Among 11 crystals that contain bismuth, one with an effective electron mass of 0.41 mₑ to within 0.01 mₑ was sought. Candidates were calculated one at a time with LDA in FLEUR. All crystal structures were relaxed beforehand with PBE+D3(BJ).

Listed below is the band gap for each candidate, as known from earlier calculations.

| candidate | structure | band gap (eV) |
|---|---|---|
| Bi4TeS5 | C2/m | 0.51 |
| BiBrO | P4/nmm | 2.04 |
| Bi2SCl2O | P-4m2 | 1.09 |
| Bi4TeSe2S3 | Cm | 0.36 |
| BiIO | P4/nmm | 1.46 |
| Bi2SI2O | P-4m2 | 1.08 |
| Bi4TeSeS4 | Cm | 0.31 |
| Bi2SBr2O | P-4m2 | 1.01 |
| Bi2S2BrCl | Pmn2_1 | 1.70 |
| TaBiC2 | R3m | 0.71 |
| BiSbSe2S | R3m | 0.34 |

Among crystals that contain bismuth, a larger band gap has mostly gone with a larger effective electron mass in earlier results, and the choice of candidates follows this trend.

For Bi2SCl2O, the first candidate, the result is 0.27 mₑ. Below target. Next is Bi2S2BrCl, chosen for its larger band gap (1.70 eV), with the result 0.40 mₑ. Because this result lies within the tolerance, this crystal is the one sought, identified after two runs.